I used PBEsol in Quantum ESPRESSO 7.5 to find which of 10 crystals that contain indium reaches a band gap of 3.422 eV. The tolerance was 0.080 eV, and each run covered one candidate. I took structures that had already been relaxed with PBE. Each candidate's mean atomic mass is already available. I list them below.

| candidate | mean atomic mass (u) |
|---|---|
| Ga3In4BN8 (Pm) | 49.5 |
| Mg3In3Ge2 (Pm) | 70.3 |
| GaInAsN (P3m1) | 68.4 |
| ScInCdO4 (R3m) | 48.0 |
| In3O4 (Fd-3m) | 58.4 |
| Al3InO6 (R3) | 29.2 |
| Na5In3O4 (C2/m) | 43.6 |
| GaIn2BP4 (P-4m2) | 54.3 |
| YAl2InN4 (Cmmm) | 39.2 |
| ScIn3O6 (R32) | 48.5 |

I went by a trend seen in earlier results for crystals that contain indium. Those with a higher mean atomic mass mostly have a smaller band gap.

I started with YAl2InN4, which gives 0.753 eV. This falls short. Al3InO6 has a lower mean atomic mass, 29.2 u, so I tried it next. It gives 3.411 eV. That settles it, after two runs in total.